## Crystals that contain silicon: picking one by its net spin moment per atom

Our task is to find, among 10 crystals that contain silicon, a crystal with a net spin moment per atom of 1.123 μB, within 0.040 μB. Each candidate gets its own PBEsol calculation in SIESTA 5.4.2. Earlier calculations already give the mean nearest-neighbour distance of each candidate, so we list them here.

```
candidate       structure  mean nearest-neighbour distance (Å)
Co4SiGe            Pmn2_1                                 2.32
Sr2Mn2SiGe           Pmm2                                 2.75
Mn3Si               Pm-3n                                 2.27
HfCoSi       half-Heusler                                 2.48
VPtSi        half-Heusler                                 2.50
CoNiSi       half-Heusler                                 2.30
TiVSi        half-Heusler                                 2.58
NiMoSi       half-Heusler                                 2.40
Hf2CoPt3Si4         P-4m2                                 2.44
CoCu2SiS4           I-42m                                 2.20
```

If we look at earlier results for crystals that contain silicon, a larger mean nearest-neighbour distance mostly comes with a larger net spin moment per atom. We choose the next candidate with that in mind. The first candidate is VPtSi, which gives 0.333 μB. That lands too low. We choose Sr2Mn2SiGe, which has a larger mean nearest-neighbour distance of 2.75 Å, and get 1.258 μB. The result is above the target, so we go for a smaller mean nearest-neighbour distance. With TiVSi, at 2.58 Å, we get 1.123 μB. That matches what we want, so this crystal is our answer.